Calculations with LDA in Quantum ESPRESSO determine the pressure that brings the maximum atomic spin moment of MnNiPdPt (Pmmm) to 3.402 μB within 0.010 μB. Prior structure relaxation: PBE. Of all settings, only 0, 4, 8 and 16 GPa can be used for runs.

Starting at 0 GPa, the result is 3.508 μB.

The first run used the extreme setting, and its value was too high, so only settings on one side remain. Next is 8 GPa, giving 3.395 μB.

The search is complete after two runs, as this result lies within tolerance.